Reaching a set band gap in Si3Ge3N8 (R3) by varying the biaxial strain in the (0001) plane

The question is which biaxial strain in the (0001) plane gives Si3Ge3N8 (R3) a band gap of 3.128 eV, to within 0.030 eV. I answered it with LDA calculations in CP2K 2026.2. Runs are only available at 0, +0.75, +1.5 and +2.25 %.

Starting at 0 %: 3.559 eV. The value from the first run, at the edge of the available settings, is too high. That leaves one direction only, and +0.75 % gives 3.362 eV. The last two runs, joined by a straight line, put the target near +1.64 %. The closest available, +1.5 %, gives 3.146 eV. 3.146 eV at +1.5 % is close enough to 3.128 eV. That took three runs.